### Screening crystals that contain phosphorus by minimum direct gap

This search goes through 13 crystals that contain phosphorus to find one whose minimum direct gap is 1.630 eV, within 0.060 eV. Candidates are run one at a time with rSCAN in GPAW.

For every candidate, the mean atomic mass is known beforehand and given below.

```
candidate             mean atomic mass (u)
YAlP2 (P3m1)                            44
Ga3AsP2 (P3m1)                          58
AlBPN (P3m1)                            21
Ga2AsP (R3m)                            61
BP (zinc blende)                        21
AlGa2As2P (I-4m2)                       58
GaIn2AsP2 (P3m1)                        73
VFeP (half-Heusler)                     46
Mg3PN (Pm-3m)                           24
AlGaAsP (Pmm2)                          51
LiZnP (half-Heusler)                    34
In3AsP2 (P3m1)                          80
Al6SbAs2P3 (P3m1)                       44
```

Among crystals that contain phosphorus, a higher mean atomic mass has mostly gone with a smaller minimum direct gap in earlier results, and the search uses this to choose the next candidate.

Our first calculation, for Ga2AsP, gives a minimum direct gap of 1.414 eV. That is too low, so the next candidate has a lower mean atomic mass: Ga3AsP2, with 58 u. It gives 1.652 eV. Its result is within the tolerance, so the search stops here with this crystal as the answer.